We want the biaxial strain in the (001) plane at which the volume per atom of Ti2NbVSi4 (Pmmm) reaches 14.34 Å³, within 0.04 Å³. PBEsol calculations in VASP answer this. Only a fixed set of settings is available: -3, -1.5, 0, +1.5 and +3 %.

The search starts at -1.5 %, with a result of 13.97 Å³. Here stretching a crystal usually gives it more volume. Our result is too low, so +1.5 % is the sensible next step. It yields 14.36 Å³. The result is within the tolerance, so no further run is needed.